The search covers 9 films with (110) faces that contain sulfur and seeks an electron affinity of 3.65 eV, within 0.10 eV. Each step is one HSE06@PBE calculation in GPAW. Structures had been relaxed with r2SCAN before these calculations. The band gap of each candidate is known from earlier calculations and listed below.

\begin{tabular}{lrrr}
\hline
candidate & crystal structure & film & band gap (eV) \\
\hline
Sr2SeS(110) & P4/mmm & 15.5 Å & 3.39 \\
Pb7SeS6(110) & C2/m & 8.3 Å & 1.77 \\
SrS(110) & rock salt & 4.2 Å & 3.55 \\
Li2S(110) & antifluorite & 16.1 Å & 4.47 \\
Mg2SeS(110) & P4/mmm & 13.3 Å & 3.24 \\
SnSeS(110) & Imma & 10.6 Å & 1.36 \\
Zn3SO2(110) & Cmc2\_1 & 10.2 Å & 3.17 \\
SnS2(110) & I-42d & 13.6 Å & 2.62 \\
CdS(110) & zinc blende & 8.2 Å & 2.54 \\
\hline
\end{tabular}

Guide: among films with (110) faces that contain sulfur, earlier results link a larger band gap with a smaller electron affinity in most cases.

First candidate: SnS2(110), with 4.66 eV. Since the value is too high, the next candidate has a larger band gap: Sr2SeS(110), with 3.39 eV. Result: 1.83 eV. Linear estimate from the last two results: band gap about 2.89 eV. The nearest remaining candidate, Zn3SO2(110) at 3.17 eV, gives 4.36 eV. A linear estimate puts the target at a band gap of about 3.23 eV. Mg2SeS(110), at 3.24 eV, is the nearest remaining candidate and gives 2.78 eV. After four runs, the search ends without a match. The results so far and the rule that guided the search put the wanted band gap between 3.17 eV and 3.24 eV, but no untried candidate falls in that range. The closest result was that of Zn3SO2(110), at 4.36 eV.